Setting the minimum direct gap of InSe (R3m) through the pressure

Target: a minimum direct gap of 2.53 eV for InSe (R3m), within 0.02 eV. The setting varied is pressure, and each run is carried out with revM06 in VASP. The geometries used here were obtained from an earlier relaxation with r2SCAN+D3(BJ). The workflow supports runs at the following settings only: 0, 2, 4 and 6 GPa.

A first calculation at 0 GPa returns 2.47 eV.

With the first run at the limit of the range giving too low a value, the remaining settings all lie on one side of it. Of these, 2 GPa is taken next. The result is 2.52 eV.

This meets the target of 2.53 eV within the tolerance, which concludes the search.